### Finding a crystal with a wanted maximum zone-centre phonon frequency without LO shift among crystals that contain scandium

Goal of this workflow: among 14 crystals that contain scandium, find one whose maximum zone-centre phonon frequency without LO shift is within 10.00 cm⁻¹ of 670.18 cm⁻¹. The candidates are calculated one at a time in SevenNet at the SevenNet-l3i5 level. Here is the volume per atom for each candidate, as found in earlier calculations.

| candidate | structure | volume per atom (Å³) |
|---|---|---|
| YSc4GaN6 | C2 | 11.90 |
| Sc2AlN3 | P-3m1 | 10.45 |
| Sc3AgAs2Se2 | P-4m2 | 28.72 |
| ScAlGa2N4 | P-42m | 12.21 |
| LuSc2AlO6 | R3 | 11.40 |
| Sc6O | P-31m | 20.29 |
| Sc2TaNbO8 | C2 | 11.40 |
| Sc2TeO2 | I4/mmm | 17.16 |
| LaYSc2O6 | Pm | 13.94 |
| YSc2N3 | I4/mmm | 12.73 |
| Sr2Sc2As2C | P-6m2 | 24.97 |
| YScAlN3 | P3m1 | 11.57 |
| Eu2Sc2As2C | P-6m2 | 23.83 |
| Y2Sc2AlN5 | R3m | 12.22 |

Among crystals that contain scandium, a larger volume per atom has mostly gone with a lower maximum zone-centre phonon frequency without LO shift in earlier results, and the search uses this to choose candidates. We start with ScAlGa2N4, which gives 689.88 cm⁻¹. We need to come down, so we try Y2Sc2AlN5, whose volume per atom of 12.22 Å³ is larger. The calculation gives 672.94 cm⁻¹. The result lies within the tolerance, which makes this crystal the answer.